This search finds the biaxial strain in the (11-20) plane that brings the mean nearest-neighbour distance of Ni5Te8 (P-3m1) to 2.6048 Å, with a tolerance of 0.0006 Å. All runs were done with PBE in VASP. Only the settings -0.8, 0, +0.8 and +1.6 % can be used here, so any value in between has to be judged from these runs.

Starting at 0 %, we obtain 2.6145 Å.

At this point the result is too high. It is known that stretching a crystal usually moves its atoms apart. Following that, the next run uses -0.8 %, and the value there is 2.6049 Å.

This is acceptably close to the target of 2.6048 Å, so the search is complete.